### Finding a crystal with a target formation energy among crystals of space group Cm that contain nitrogen

Which of 9 crystals of space group Cm that contain nitrogen has a formation energy of -0.5220 eV/atom, within 0.0300 eV/atom? We calculate the formation energy one candidate at a time with PET-MAD-S 1.6+D3(BJ) in UPET 0.3.1.

For each candidate, the volume per atom is known from earlier calculations and is shown below.

| candidate | volume per atom (Å³) |
|---|---|
| Al2BAsN4 | 9.358 |
| Sc2GaB3N6 | 10.031 |
| AlGa3P2N2 | 15.102 |
| InAlN2 | 12.684 |
| Sc2Al3GaN6 | 9.380 |
| GaB5PN5 | 12.027 |
| InB5PN5 | 12.638 |
| ScAl2BN4 | 9.026 |
| AlB5PN5 | 11.627 |

The choice is guided by earlier results for crystals of space group Cm that contain nitrogen: where the volume per atom is larger, the formation energy is mostly higher as well.

The calculation for Al2BAsN4, the first candidate, yields a formation energy of -0.6720 eV/atom. Too low. The next choice is Sc2GaB3N6, whose volume per atom of 10.031 Å³ is larger, and its result is -1.0011 eV/atom. Contrary to the rule of thumb, the result for Sc2GaB3N6 is further from the target. So the volume per atom does not fully determine the outcome. The search goes on. Since the value is below the target, we turn to InAlN2, with a larger volume per atom of 12.684 Å³. It returns -0.8554 eV/atom. The value is short of the target, so we pick AlGa3P2N2, whose volume per atom is larger at 15.102 Å³. The calculation gives -0.5241 eV/atom. That meets the target of -0.5220 eV/atom within the tolerance. The search ends here, after four runs.